The task: among 10 crystals of space group R3m, find a crystal with a maximum zone-centre phonon frequency without LO shift of 347 cm⁻¹, within 10 cm⁻¹. VASP 6.6.1 with PBEsol calculates one candidate after another.

Earlier calculations give the bulk modulus of each candidate, as the following table lists.

<table>
<tr><th>candidate</th><th>bulk modulus (GPa)</th></tr>
<tr><td>MgPb3Te2Se2</td><td>50.48</td></tr>
<tr><td>Y2ScAlN4</td><td>191.89</td></tr>
<tr><td>MgCd3Se2S2</td><td>55.16</td></tr>
<tr><td>GaIn3As3P</td><td>59.90</td></tr>
<tr><td>NbCu3Te3Se</td><td>37.87</td></tr>
<tr><td>GaIn3Sb2P2</td><td>54.76</td></tr>
<tr><td>LiAuI2</td><td>24.94</td></tr>
<tr><td>MgCd3Te2S2</td><td>47.51</td></tr>
<tr><td>TiWN</td><td>273.47</td></tr>
<tr><td>Zn4CdS5</td><td>73.72</td></tr>
</table>

The choice follows a trend from earlier results for crystals of space group R3m: those with a higher bulk modulus mostly have a higher maximum zone-centre phonon frequency without LO shift.

Starting with GaIn3As3P, we find a maximum zone-centre phonon frequency without LO shift of 311 cm⁻¹.

A higher bulk modulus should raise the value, so we try Zn4CdS5 (73.72 GPa) and find 344 cm⁻¹.

The crystal thus fulfils the condition, and the search ends after two runs.